**Pressure as a means of fixing the lattice parameter c of K5AgTe3 (P-62m)**

Target: a lattice parameter c of 4.6242 Å ± 0.0200 Å for K5AgTe3 (P-62m). Parameter varied: pressure. Method: PET-MAD-S 1.6, UPET. Calculations can be carried out at the following settings only: 0, 0.5, 1 and 2 GPa.

At 0 GPa the first result is 5.0888 Å. The current result is too high. It is known that pressure usually shortens the lattice parameters, so the search moves to 0.5 GPa, where the value is 4.9595 Å. The last two runs, joined by a straight line, place the target at about 1.80 GPa. At 2 GPa, the nearest setting available, the result is 4.6291 Å. With this result inside the tolerance, the search is concluded.